The question is which biaxial strain in the (001) plane brings the band gap of GaInO3 (C2/m) to 1.73 eV, within 0.02 eV. Calculations with PBEsol in VASP answer it. The available settings are -3, -1.5, 0, +1.5 and +3 %. No others can be run.

First setting: 0 %. Result: 1.60 eV. The result lies below the target. With one point, the trend is unknown. The next run, at −3 %, gives 1.77 eV. The target is bracketed by −3 % and 0 %. The setting −1.5 % sits between them and gives 1.73 eV. The result lies within the tolerance. No further runs are needed.